Calculations with PBE in VASP determine the pressure at which MgZn2SnO4 (P-42m) has a volume per atom of 13.158 Å³, to within 0.060 Å³. The available settings are limited to 0, 4, 8 and 12 GPa.

First run, at 0 GPa: 14.023 Å³. Pressure lowers the volume per atom. With the value too high, the next run uses 4 GPa and gives 13.536 Å³. By a linear estimate the target lies at about 7.1 GPa. The next run is at the nearest available setting, 8 GPa: 13.127 Å³. The target is 13.158 Å³, and this result is within tolerance. The search ends after three runs.